This search looks among 12 crystals that contain bismuth for an effective electron mass of 0.7 mₑ within 0.1 mₑ. Candidates are taken one by one, and each is calculated with r2SCAN+rVV10 in VASP 6.6.1. All calculations start from structures previously relaxed with rev-vdW-DF2.

For each candidate, the band gap is available from earlier calculations:

\begin{tabular}{lrr}
\hline
candidate & structure & band gap (eV) \\
\hline
SnBiSbTe4 & P2\_1/m & 0.4 \\
SnBiSbTe4 & R3m & 0.4 \\
GeBi2Sb2S7 & P-3m1 & 0.6 \\
TaSn2BiO6 & Pmm2 & 1.9 \\
Ba2TaBiO6 & Pmm2 & 2.1 \\
Sr2TaBiO6 & Pmm2 & 2.0 \\
Ba2Bi2Se5 & P-3m1 & 0.7 \\
GeBi3SbSe7 & P3m1 & 0.4 \\
TaPb2BiO6 & Pmm2 & 1.6 \\
Sr2Bi2Se5 & P-3m1 & 0.9 \\
Ca2TaBiO6 & Pmm2 & 1.7 \\
Ca2Bi2Se5 & P-3m1 & 1.1 \\
\hline
\end{tabular}

Among crystals that contain bismuth, a larger band gap has mostly gone with a larger effective electron mass in earlier results. This guides which candidate to try next.

Starting with TaPb2BiO6, we obtain 0.5 mₑ. Since the result is below the target, the next candidate should have a larger band gap. We choose TaSn2BiO6 (1.9 eV), which gives 0.6 mₑ. This crystal meets the target within the tolerance, and no further candidates need to be checked.